### Finding the biaxial strain in the (0001) plane that sets the density of LiNbNCl (P-6m2)

The target is a density of 4.714 g/cm³ for LiNbNCl (P-6m2), with a tolerance of 0.010 g/cm³. The biaxial strain in the (0001) plane is varied, and each setting is calculated with r2SCAN+D3(BJ) in the unnamed code. Only the values 0, +0.8, +1.6 and +2.4 % can be sampled in the calculations.

The starting point is 0 %. It gives 4.779 g/cm³.

The last value was too high. It is known that stretching a crystal usually lowers its density. This points to +0.8 % as the next setting. The run gave 4.710 g/cm³.

This value is close enough to the target. The search is complete after two runs.

By interpolation, the value would be exactly 4.714 g/cm³ at about +0.754 %.